The question here is at which biaxial strain in the (001) plane the mean nearest-neighbour distance of Ge2Sn (C2/m) reaches 2.5610 Å, within 0.0010 Å. Calculations with MACE-MPA-0 in MACE 0.3.16 are used to answer it. Within this work, runs are possible at 0, +1, +2 and +3 % and at no other settings.

A first run is made at 0 % and gives 2.5407 Å. It is known that stretching a crystal usually moves its atoms apart. With the present value too low, the next run therefore uses +1 %, which yields 2.5514 Å. The last two runs, joined by a straight line, place the target at about +1.9 %. At +2 %, the nearest setting to that, the result is 2.5603 Å. This is within the tolerance, so the search ends here.